Selecting among point defects in crystals that contain selenium by change in volume per atom

Using r2SCAN+D3(BJ) in VASP 6.6.1, we calculate the change in volume per atom of 13 point defects in crystals that contain selenium one by one until we find a value within 0.200 % of 1.332 %. Earlier calculations give the following values of distance to the site's neighbours for the candidates:

| candidate | crystal structure | defect | mean distance to neighbours (Å) |
|---|---|---|---|
| Zr2TiSe6 | C2/m | La-doped, cell of 27 atoms | 2.9100 |
| Hf2Se3S | P3m1 | Nb-doped, cell of 24 atoms | 2.5744 |
| Ga2In2TeSe3 | P3m1 | 8.33% Cl | 2.7027 |
| ZrPtTeSe3 | P3m1 | Sb-doped, cell of 24 atoms | 2.6330 |
| WMo3Se8 | P-6m2 | In-doped, cell of 36 atoms | 2.7274 |
| SnSeS | P3m1 | 8.33% P | 2.6056 |
| PtSe2 | CdI2 type | Pb-doped, cell of 27 atoms | 2.7521 |
| ZrSn3Se8 | P-3m1 | 6.25% I | 3.0480 |
| ZrHf2SeS5 | P3m1 | Cl-doped, cell of 36 atoms | 2.6435 |
| Bi4Se3 | R-3m | Cl-doped, cell of 28 atoms | 2.9391 |
| W3MoTe4Se4 | Pm | 25% Br | 2.6093 |
| PtTeSe | C2/m | 12.5% In | 2.7292 |
| Mo4Se7S | R3m | As-doped, cell of 24 atoms | 2.5183 |

In earlier results for point defects in crystals that contain selenium, candidates with a larger distance to the site's neighbours mostly showed a larger change in volume per atom. That trend guides the selection here.

The calculation for Pb-doped PtSe2, our first candidate, returns 8.155 %.

Too high. We move to a crystal with a smaller distance to the site's neighbours, namely Nb-doped Hf2Se3S (2.5744 Å), which gives -1.525 %.

A straight line through the last two results suggests a distance to the site's neighbours near 2.6268 Å. Sb-doped ZrPtTeSe3, at 2.6330 Å, is the nearest remaining candidate and yields -1.416 %.

That is below the target, so the next candidate should have a larger distance to the site's neighbours: PtTeSe with 12.5% In, whose distance to the site's neighbours is 2.7292 Å. It gives 1.421 %.

That meets the requirement, and this crystal is the one the search was after. The search took four runs.